We searched for the share of Si replaced by Sn that brought the density of Si (I4/mmm) to 4.875 g/cm³, to within 0.070 g/cm³, using PBEsol calculations in CP2K. Only a fixed set of settings was available for the simulations: 0, 25, 50, 75 and 100 %.

The search began at 0 %, which gave 2.178 g/cm³. The first run had used the setting at one end of the range, and its value came out too low. That left only settings on one side, so the next run used 50 %, which gave 4.130 g/cm³. Drawing a straight line through the two latest results suggested about 69 %. The nearest setting, 75 %, gave 4.673 g/cm³. The result moved toward the target without reaching it, so the search continued to 100 %, which gave 5.036 g/cm³. No setting hit the mark. The neighbours 75 % and 100 % bracketed 4.875 g/cm³, yet both missed by more than the tolerance allowed. Of the two, 100 % came closest, with 5.036 g/cm³, and a straight line through both results crossed the target near 89 %.

For reference, the runs appear below in the sequence in which they were performed.

| share replaced (%) | density (g/cm³) |
|---|---|
| 0 | 2.178 |
| 50 | 4.130 |
| 75 | 4.673 |
| 100 | 5.036 |